The aim is to find, among 12 crystals of two elements, a crystal with a Debye temperature of 235.4 K, to within 30.0 K. Each candidate is calculated in turn with LDA in SIESTA.

Earlier calculations give the mean nearest-neighbour distance of each candidate:

| candidate | mean nearest-neighbour distance (Å) |
|---|---|
| YSe (zinc blende) | 2.714 |
| PdPt3 (Cu3Au type) | 2.742 |
| TaW (CsCl type) | 2.760 |
| MgO (rock salt) | 2.093 |
| Nb3Ag (Fm-3m) | 2.810 |
| CO (rock salt) | 1.947 |
| BP (zinc blende) | 1.957 |
| Li2Y (cubic Laves) | 3.014 |
| Si5Sn (P3m1) | 2.376 |
| SrSi2 (R-3m) | 2.639 |
| Sb2Te3 (R-3m) | 3.037 |
| BiO2 (C2/c) | 2.144 |

Earlier results for crystals of two elements show that those with a larger mean nearest-neighbour distance mostly have a lower Debye temperature. I use this to guide the choice. My first run is for Nb3Ag. The Debye temperature is 268.0 K. Too high. I pick Li2Y, with a larger mean nearest-neighbour distance of 3.014 Å, and get 239.9 K. This crystal meets the target, which ends the search after two runs.